Using PBEsol in Quantum ESPRESSO, we calculate the Fermi velocity of Ti2O (CdI2 type) at several values of the biaxial strain in the (0001) plane until it reaches 3.697 ×10⁵ m/s, within 0.006 ×10⁵ m/s. Here the available settings are 0, +0.5, +1 and +1.5 %, and results exist for no others.

The search opens with a run at +0.5 %, which gives 3.647 ×10⁵ m/s. That lies below the target. To learn which way to move, we add a run at +1 %, which gives 3.610 ×10⁵ m/s. The linear estimate from the last two runs is about -0.18 %, so the next run is at the nearest available setting, 0 %. It gives 3.695 ×10⁵ m/s. The result agrees with 3.697 ×10⁵ m/s to within the tolerance, and no further runs are needed.